### Dependence of the density of states near the Fermi level of NbMoTe2Se2 (single layer) on biaxial strain in its plane

For NbMoTe2Se2 (single layer), the biaxial strain in its plane is sought that gives a density of states near the Fermi level of 0.583 states/eV per atom to within 0.006 states/eV per atom. Each setting is evaluated with PBE in SIESTA 5.4.2. Calculations are available only at -3, -1.5, 0, +1.5 and +3 %, so the question can be answered only for these settings.

At 0 %, the initial calculation yields 0.495 states/eV per atom.

The value is too low. Since one run alone does not indicate the direction, a second calculation follows at +1.5 %, yielding 0.532 states/eV per atom.

A linear estimate based on the last two results gives about +3.6 %. At +3 %, the nearest available setting, the value is 0.585 states/eV per atom.

With this value inside the tolerance, no further runs are needed.